Which of 11 crystals that contain niobium has a density of 6.041 g/cm³, within 0.200 g/cm³? The density is calculated with PET-MAD-S 1.6 in UPET, one candidate at a time.

For every candidate, the mean atomic mass is known in advance:

| candidate | mean atomic mass (u) |
|---|---|
| TiTaNb2Si4 (Pmm2) | 65.9 |
| HfTa2Nb3C6 (Cm) | 74.3 |
| Ta4NbP5 (P-6m2) | 97.2 |
| Zr2Ti2NbN5 (C2/m) | 44.1 |
| Ti5NbN6 (C2/m) | 34.7 |
| TaNbN2 (Imm2) | 75.5 |
| Ta2NbWS8 (P2/m) | 74.6 |
| Ba2NbInO6 (Fm-3m) | 57.8 |
| Nb8AsP7 (C2) | 64.7 |
| NbSi2 (Fddd) | 49.7 |
| K2TaNbO6 (P4mm) | 44.8 |

For crystals that contain niobium, earlier results indicate that the density is mostly higher where the mean atomic mass is higher, which informs the choice of candidate.

The search begins with Ta2NbWS8, which gives 6.511 g/cm³. Too high. Next comes HfTa2Nb3C6, whose mean atomic mass is lower at 74.3 u, and it gives 10.839 g/cm³. The result for HfTa2Nb3C6 moved away from the target, against the rule of thumb, so mean atomic mass is not all that counts. The search goes on. Zr2Ti2NbN5 follows, as its mean atomic mass of 44.1 u is lower and the last result was too high. The result is 6.740 g/cm³. A straight line through the last two results puts the target at a mean atomic mass of about 39.0 u. Of those left, Ti5NbN6 comes nearest (34.7 u), and it gives 5.918 g/cm³. This is within the tolerance of the target, so this crystal is the one sought.